# Screening crystals that contain arsenic for a target basal-plane thermal expansion coefficient at 300 K

Question: which of 12 crystals that contain arsenic has a basal-plane thermal expansion coefficient at 300 K of 5.9 ×10⁻⁶/K, within 0.5 ×10⁻⁶/K? The basal-plane thermal expansion coefficient at 300 K is calculated for one candidate at a time with PBEsol in VASP.

Debye temperature of each candidate, from earlier calculations:

| candidate | structure | elastic Debye temperature (K) |
|---|---|---|
| Ga2AsP | P3m1 | 374 |
| K4CdAs2 | R-3m | 171 |
| GaTlAsP | R3m | 256 |
| Al2GaAs3 | P3m1 | 362 |
| AlB2As3 | I-4m2 | 524 |
| Al2InAs3 | P3m1 | 318 |
| CaCd2As2 | P-3m1 | 270 |
| Al2InAsP2 | P3m1 | 377 |
| BaLiAs | P-6m2 | 256 |
| InAs | NiAs type | 222 |
| TiAs | NiAs type | 437 |
| AlBAsN | R3m | 702 |

The choice of candidate relies on earlier results for crystals that contain arsenic, in which a higher Debye temperature mostly came with a smaller basal-plane thermal expansion coefficient at 300 K.

First candidate: AlB2As3, with a basal-plane thermal expansion coefficient at 300 K of 4.1 ×10⁻⁶/K.

A lower Debye temperature should raise the result. Candidate TiAs (437 K) gives 5.7 ×10⁻⁶/K.

That matches the target within tolerance. The search ends with this crystal.